This memo tracks a search on SrNbSeO2 (P4/mmm). The pressure is varied until the mean nearest-neighbour distance is 2.29 Å within 0.01 Å. All runs use AM05 in VASP 6.6.1. We can run at 0, 5, 10 and 15 GPa and at no other setting.

At 0 GPa, the first calculation gives 2.32 Å. Current result: too high. From physics, pressure usually brings the atoms closer together. So the search moves to 10 GPa. Result: 2.26 Å. By a straight line through the last two results, the target lies at about 5.0 GPa. Closest setting: 5 GPa. It gives 2.29 Å. This falls within the tolerance, and the search is done.